This page records a search for the pressure that brings the mean nearest-neighbour distance of K2CuAs (Cmcm) to 2.7915 Å (tolerance 0.0050 Å), using PBE in GPAW. The only settings available for runs are 0, 1.5, 3 and 4.5 GPa.

I began with 0 GPa and got 2.8923 Å. The result so far is too high. Since pressure usually brings the atoms closer together, I moved to 3 GPa, which gives 2.8182 Å. From a linear estimate over the last two runs, the target should be near 4.1 GPa. The nearest setting I can use is 4.5 GPa: 2.7909 Å. The target of 2.7915 Å is met within the tolerance, and the search stops.